## Adjustment of the share of V replaced by Ta for a chosen density of VB2 (P6/mmm)

At what share of V replaced by Ta does the density of VB2 (P6/mmm) come to 7.803 g/cm³, within 0.400 g/cm³? Calculations with r2SCAN in the unnamed plane-wave code provide the answer. I could run the calculations only at the following settings: 0, 33.3, 66.7 and 100 %.

I began at 100 %, which gave 12.299 g/cm³. Since the first result, taken at the outermost setting, was too high, only one direction was left to explore. The next run used 66.7 % and returned 10.081 g/cm³. According to a linear estimate, the target lies at about 32 %. The run at 33.3 %, as close to this as the settings allow, gave 7.737 g/cm³. Since this value lies within the tolerance, no further runs were needed, and the search took three runs in total.